## Determination of the share of As replaced by P at which GaAs (zinc blende) attains a specified lattice parameter a

The share of As replaced by P at which the lattice parameter a of GaAs (zinc blende) reaches 5.5107 Å, within 0.0100 Å, is sought. It is determined by calculations with SevenNet-l3i5 in SevenNet. Calculations are available only at the settings 0, 25, 50, 75 and 100 %.

The first run, at 50 %, gives 5.6133 Å.

This is too high. Since one run does not show which direction to take, a second run is made at 100 %, giving 5.5053 Å. The result agrees with the target, 5.5107 Å, to within the tolerance. The search is therefore stopped.